The aim is to establish the biaxial strain in the (0001) plane for which the minimum optical phonon frequency of SnS2 (CdI2 type) lies within 0.60 cm⁻¹ of 188.44 cm⁻¹. To this end, runs at several settings were made with PBE+D3(BJ) in VASP. Only the settings 0, +1, +2 and +3 % are accessible to calculation.

Starting at +2 %, one obtains 192.50 cm⁻¹. This is too high. Since a single run does not show in which direction to proceed, a second run is made at +1 %. It gives 195.99 cm⁻¹. On a linear estimate from the preceding two runs, the target should be met near +3.2 %. The next run is at +3 %, the nearest setting available, and gives 188.27 cm⁻¹. This result agrees with the target of 188.44 cm⁻¹ within the tolerance, and the search ends after three runs.